## Search for the share of In replaced by Ga that gives InAs (wurtzite) the wanted density

Using the unnamed code with PBEsol, a series of runs for InAs (wurtzite) was made to locate the share of In replaced by Ga that gives a density of 5.39 g/cm³ to within 0.01 g/cm³. Only the settings 0, 25, 50, 75 and 100 % were accessible in the calculations.

At 100 %, the initial value is 5.30 g/cm³. Here the opening run sat at a limit of the range and came out too low. The search therefore turns to the remaining side, where 50 % gives 5.46 g/cm³. A straight line through the last two runs reaches the target at about 72 %. The nearest available setting is 75 %, which gives 5.39 g/cm³. This lies within the tolerance, so the search ends here.